At which biaxial strain in the (001) plane does the minimum direct gap of Na2WO4 (spinel) come to 4.60 eV, within 0.01 eV? This was determined from LDA calculations in Quantum ESPRESSO. Prior to these calculations, all structures were relaxed with PBE. Only the settings 0, +0.8, +1.6 and +2.4 % are accessible in the present set of runs.

At +0.8 %, the initial calculation yields 4.65 eV.

To establish a direction after this too-high value, we calculated at +2.4 %, obtaining 4.55 eV.

Linear estimation from the last two results places the target near +1.60 %, so we ran +1.6 %, which yields 4.60 eV.

The result agrees with the target of 4.60 eV within the tolerance, so the search stopped here.